# Selection among crystals of space group Pmmm that contain palladium by longitudinal speed of sound

One of 10 crystals of space group Pmmm that contain palladium is to be identified whose longitudinal speed of sound comes to 5.29 km/s, within 0.02 km/s. The candidates are calculated in turn with PET-OMat-S in UPET. The mean nearest-neighbour distance of each candidate is known from earlier calculations and is listed in the following table.

| candidate | mean nearest-neighbour distance (Å) |
|---|---|
| MnCoNiPd | 2.59 |
| CuPd3 | 2.69 |
| CoNiPdRu | 2.58 |
| FeCoPd2 | 2.67 |
| FeCoPdRh | 2.64 |
| MnFeCoPd | 2.58 |
| MnFe2Ni5Pd4 | 2.57 |
| CoPdPtRu | 2.68 |
| NiPdPtRu | 2.70 |
| Co2NiPd | 2.45 |

Among crystals of space group Pmmm that contain palladium, a larger mean nearest-neighbour distance has mostly gone with a lower longitudinal speed of sound in earlier results, and the choice is made accordingly.

MnCoNiPd is calculated first and gives 5.06 km/s.

Since the value is too low, the search moves to a smaller mean nearest-neighbour distance and takes MnFe2Ni5Pd4 (2.57 Å), which yields 5.27 km/s.

This crystal is therefore the one sought, and the search ends.